A target transverse speed of sound among crystals of space group P4/mmm

Among 10 crystals of space group P4/mmm, we looked for one with a transverse speed of sound of 1.971 km/s, allowing 0.080 km/s, and evaluated the candidates one by one with MACE-MPA-0 in MACE 0.3.16.

The table below lists the mean nearest-neighbour distance of each candidate, as known from earlier calculations.

| candidate | mean nearest-neighbour distance (Å) |
|---|---|
| KTa2AgO6 | 2.172 |
| ZnNiRu2 | 2.607 |
| GaInSb2 | 2.980 |
| YPbPTe | 3.069 |
| BaNb2SnO6 | 2.234 |
| Ca4AsPO | 2.570 |
| SrCaNb2O6 | 2.190 |
| Ba2NbAlO6 | 2.164 |
| Cs2SnPbCl6 | 3.067 |
| BaPbSO2 | 2.487 |

Among crystals of space group P4/mmm, a larger mean nearest-neighbour distance has mostly gone with a lower transverse speed of sound in earlier results, and this guides which candidate to try.

The first candidate is BaNb2SnO6, whose transverse speed of sound comes out as 2.790 km/s. This is too high, so we turned to a crystal with a larger mean nearest-neighbour distance: Ca4AsPO, whose mean nearest-neighbour distance is 2.570 Å, gives 3.605 km/s. Against the rule of thumb, Ca4AsPO took the value further from the target, which shows that the mean nearest-neighbour distance alone does not decide the outcome. The search went on. Since the result is too high, we chose YPbPTe, whose mean nearest-neighbour distance is larger at 3.069 Å, and obtained 1.969 km/s. This lies within the tolerance around the target of 1.971 km/s, so this crystal is the one sought, found after three runs.